## Finding the strain along [11-20] under uniaxial stress that gives Al5GaP6 (P31m) a chosen volume per atom

We want the volume per atom of Al5GaP6 (P31m) to come to 20.508 Å³, within 0.008 Å³, and ask which strain along [11-20] under uniaxial stress achieves this. The answer comes from PBEsol calculations in VASP. We can carry out runs at -0.5, 0, +0.5 and +1 % and at no other settings.

We begin at 0 % and obtain 20.410 Å³. So far the value is too low. Physics gives a clear hint here: stretching a crystal usually gives it more volume. Following that hint, we move to +1 % and obtain 20.510 Å³.

The search is finished, since this value is close enough to 20.508 Å³. It took two runs. Between the runs, interpolation gives about +0.980 % as the setting for exactly 20.508 Å³.